Among 11 films that contain lithium, one with an ionisation energy of 6.64 eV within 0.10 eV is sought. r2SCAN calculations in GPAW 26.7.0 treat one candidate at a time. For each candidate, the band gap is known from earlier calculations:

```
candidate        crystal structure    film  band gap (eV)
LiH(001)                 rock salt  10.1 Å            2.9
LiBC(11-20)               P6_3/mmc   5.5 Å            1.1
Li2S(110)             antifluorite  10.1 Å            3.9
Li2InSbSe4(100)              I-4m2  11.1 Å            0.2
LiGaSe2(110)                 I-42d  10.4 Å            2.8
LiC(100)                      Immm  10.9 Å            3.7
Ba2Li2CS(11-20)              P-6m2   6.2 Å            0.4
LiMgAs(110)           half-Heusler  11.0 Å            1.9
NaLiSiH6(110)                F-43m  10.0 Å            2.3
Li3ICl2(110)                I4/mmm  11.0 Å            5.6
LiCl(110)                rock salt   7.2 Å            5.9
```

Among films that contain lithium, a larger band gap has mostly gone with a higher ionisation energy in earlier results. The choice of the next candidate relies on this, within films that contain lithium only.

1. A first calculation for LiGaSe2(110) yields 6.27 eV.
2. The result falls short of the target. Next is LiH(001), whose band gap is larger at 2.9 eV, and it gives 4.32 eV.
3. LiH(001) goes against the expected trend and lands further from the target. The band gap alone does not decide, and the search goes on. The next candidate, Li3ICl2(110), has a larger band gap of 5.6 eV and gives 6.66 eV.

With this result the crystal meets the target of 6.64 eV, after three runs in all.